Which of 10 crystals of space group C2/m has a minimum direct gap of 2.4 eV, within 0.1 eV? The minimum direct gap is calculated for one candidate at a time with PBEsol in VASP. Before these calculations, all crystal structures had been relaxed with PBE.

For all candidates the mean atomic mass is known in advance.

```
candidate  mean atomic mass (u)
AgAu3S2                     127
Ga2O3                        37
Na3HF2                       18
Na2LaLuS4                    61
GaInO3                       47
ScGaO3                       33
AlGaS3                       39
Si4Ge                        37
As2Te3                      107
Na5I2Cl3                     48
```

Earlier results for crystals of space group C2/m show that a higher mean atomic mass mostly goes with a smaller minimum direct gap. This guides the choice among the candidates. The search starts with As2Te3, whose minimum direct gap is 0.5 eV. This is below the target. A candidate with a lower mean atomic mass is needed, and Na5I2Cl3 (48 u) is chosen. It gives 3.4 eV. By a straight line through the last two results, the target lies near a mean atomic mass of 68 u. Na2LaLuS4 comes closest among the rest (61 u) and gives 2.4 eV. This crystal meets the target of 2.4 eV. The search stops here.